Our question is at what share of B replaced by Al the lattice parameter a of BN (P-6m2) reaches 2.72 Å, allowing a tolerance of 0.03 Å. To answer it, we run calculations with rev-vdW-DF2 in VASP. Only 0, 33.3, 50 and 83.3 % are available as settings for the runs, and any answer must be chosen from among them.

At 50 %, the starting point of the search, the result is 2.83 Å. This is too high, but from a single run we cannot yet tell which way to go, so we make a second run at 83.3 %. It gives 3.04 Å.

If we draw a straight line through the two most recent results, it meets the target near 33 %. We therefore run at 33.3 %, the closest available setting, and get 2.72 Å. The result lies within the tolerance, which means the search is finished. Reaching 2.72 Å took three runs.